# Finding the biaxial strain in the (001) plane that gives NbP (I4_1md) a target strain normal to the plane

The target here is a strain normal to the plane of −0.8 % for NbP (I4_1md), accepted within 0.1 %. Runs at different values of the biaxial strain in the (001) plane are calculated with PET-OMat-S in UPET 0.3.1 until one meets it. Calculations are possible at -1, -0.5, +0.5 and +1 %. Settings in between these values are not covered.

At −0.5 %, the first calculation gives 0.4 %.
The current result is too high. Since a crystal that is stretched in a plane usually gets thinner across it, the next setting is chosen on the side that corrects this, which is +1 %. It gives −1.0 %.
With the target between the values found at −0.5 % and +1 %, the search continues at +0.5 %, in between. The result is −0.5 %.
No available setting meets the tolerance. The neighbouring settings +0.5 % and +1 % give results on either side of −0.8 %, and of the two, +1 % comes closest with −1.0 %. Interpolating linearly between them places the target near +0.80 %.